# Target electron affinity in films with (101) faces: candidate search

Target: an electron affinity of 1.96 eV, within 0.10 eV, among 8 films with (101) faces. Candidates are calculated one at a time with PBE in GPAW. For each candidate, the band gap is already available from earlier calculations. Values are listed below.

```
candidate     crystal structure    film  band gap (eV)
InTe(101)                I4/mcm   8.3 Å           0.53
BaSrH4(101)              P4/mmm   3.5 Å           2.52
Cu2HgI4(101)              I-42m  16.7 Å           0.86
NaGaSe2(101)             I4/mcm   4.9 Å           1.98
Cu2GeO4(101)              I-42m   4.1 Å           0.17
PtS(101)               P4_2/mmc  12.2 Å           0.46
HfO2(101)              P4_2/nmc  11.9 Å           4.13
HfSnO4(101)            I4_1/amd   9.7 Å           1.91
```

Among films with (101) faces, a larger band gap mostly goes with a smaller electron affinity, according to earlier results. The search uses this. Candidate 1, Cu2HgI4(101): electron affinity 4.38 eV. Too high. Next is BaSrH4(101), with the larger band gap of 2.52 eV, giving 1.89 eV. This crystal is the one sought. Search complete.